### Finding the share of Au replaced by Rh at which Au (fcc) reaches a target volume per atom

Question: at which share of Au replaced by Rh does the volume per atom of Au (fcc) reach 13.56 Å³, within 0.20 Å³? Calculations with PBEsol in VASP 6.6.1 answer it. Runs are possible only at 0, 25, 50, 75 and 100 %.

At 25 %, the first result is 16.07 Å³. This exceeds the target, but one result cannot say which way to move. A second run at 50 % gives 15.18 Å³. A linear estimate places the target at about 96 %. Since 100 % is the nearest available setting, the next run uses it and gives 13.49 Å³. The value falls within the tolerance. No further run is needed.